# Selecting from crystals of space group P3m1 that contain nitrogen by minimum direct gap

Among 14 crystals of space group P3m1 that contain nitrogen, we look for one with a minimum direct gap of 2.31 eV within 0.10 eV, calculating candidates one at a time with HSE06@PBE in GPAW. Before the calculations, each structure was relaxed with PBEsol.

Each candidate's mean atomic mass, already known, is listed in the table.

```
candidate   mean atomic mass (u)
Y2GaBN4                     39.3
AlGa5N6                     38.3
Al2BN3                      17.8
Al7InN8                     26.0
Al7BN8                      19.5
MgSiN2                      20.1
Al2Ga3InN6                  38.5
Y2AlInN4                    47.0
YGaN2                       46.7
AlGaIn6N8                   56.1
Al3Ga5N8                    33.9
Al5Ga5C6N2                  32.4
YAl7N8                      24.4
Ga2B2PN3                    29.3
```

Among crystals of space group P3m1 that contain nitrogen, a higher mean atomic mass has mostly gone with a smaller minimum direct gap in earlier results. The choice is guided by this.

First, Y2AlInN4 is calculated, giving 2.09 eV.

The value falls short of the target, so YGaN2, with a lower mean atomic mass of 46.7 u, comes next and gives 2.25 eV.

The search therefore ends here, with this crystal as the one sought.